For Ba4Bi3 (I-43d), the question is which biaxial strain in the (111) plane gives a strain normal to the plane of 2.12 % within 0.20 %. It is answered with CHGNet 0.3.0 calculations, run in the chgnet package. For this question the available settings are -1.5, -0.75, +0.75 and +1.5 %. No other values can be computed.

A first run is made at -0.75 %. It gives 1.07 %.

It is known that a crystal that is stretched in a plane usually gets thinner across it. As the value obtained so far is too low, the search moves to -1.5 %, and the result there is 2.25 %.

This is within the tolerance of the target, so the search ends after two runs.

An interpolation between the runs places the exact value of 2.12 % at about -1.417 %.